**Search over share of Ge replaced by Sn for a target lattice parameter c in SiGe (Pmma)**

The target is a lattice parameter c of 5.6834 Å for SiGe (Pmma), with a tolerance of 0.0200 Å. We vary the share of Ge replaced by Sn and compute each setting with PET-OMat-S in UPET. Runs are possible only at 0, 25, 50, 75 and 100 %, and the search therefore stays within this set.

The first run, at 50 %, gives 5.8214 Å. We are above the target and do not yet know the direction, so we probe 0 %. The result is 5.5882 Å. From a linear estimate through the last two points, the target lies at about 20 %. At the nearest setting, 25 %, we find 5.6893 Å. That meets the tolerance, so no further run is needed.